Question: which of 12 crystals that contain niobium has a formation energy of -2.726 eV/atom, within 0.090 eV/atom? We calculate the formation energy one candidate at a time, using PBEsol in VASP.

We already have mean nearest-neighbour distances for all candidates from earlier calculations. They are listed below.

<table>
<tr><th>candidate</th><th>structure</th><th>mean nearest-neighbour distance (Å)</th></tr>
<tr><td>Ti3Nb2WN6</td><td>Cmmm</td><td>2.1374</td></tr>
<tr><td>BaZrNbPbO6</td><td>Pmm2</td><td>2.1692</td></tr>
<tr><td>Nb2CS</td><td>P6_3/mmc</td><td>2.2898</td></tr>
<tr><td>NbV2MoO8</td><td>Cmmm</td><td>1.9418</td></tr>
<tr><td>ScNbSi4</td><td>F222</td><td>2.5887</td></tr>
<tr><td>Ta3Nb3CN2</td><td>P3</td><td>2.1515</td></tr>
<tr><td>Ti3NbSi3Ge</td><td>Pm</td><td>2.5780</td></tr>
<tr><td>TaNbCo5Ru</td><td>Pmm2</td><td>2.5438</td></tr>
<tr><td>TaNb2VP4</td><td>Cm</td><td>2.4471</td></tr>
<tr><td>TaNbV2O8</td><td>Pmm2</td><td>1.8594</td></tr>
<tr><td>TiTa2NbO8</td><td>Immm</td><td>2.0097</td></tr>
<tr><td>NbAl2CoNi2</td><td>Amm2</td><td>2.4787</td></tr>
</table>

Earlier results for crystals that contain niobium show a trend. Those with a larger mean nearest-neighbour distance mostly have a higher formation energy. We use this to guide the choice. The search begins with TaNb2VP4, which gives -1.017 eV/atom. Too high. We move to a smaller mean nearest-neighbour distance and try TiTa2NbO8 (2.0097 Å). The result is -2.804 eV/atom. This is the crystal the search was after. It took two runs to find it.